## Finding the strain along [001] under uniaxial stress that sets the uniaxial stress of TaP (I4_1md)

The question is at which strain along [001] under uniaxial stress the uniaxial stress of TaP (I4_1md) reaches 3.89 GPa, within 0.40 GPa. Calculations with PET-OMAD-S+D3(BJ) in UPET answer it. Runs are available only at -2, -1, +1 and +2 %.

The search starts at -1 %. The result is -2.14 GPa. So far the result is too low. Because more stretching needs more tensile stress, the search moved to +1 %. That run gave 2.01 GPa.

A straight line through the last two results meets the target near +1.9 %. The run at +2 % gives 3.93 GPa. The search finished after three runs. The last result is within the tolerance.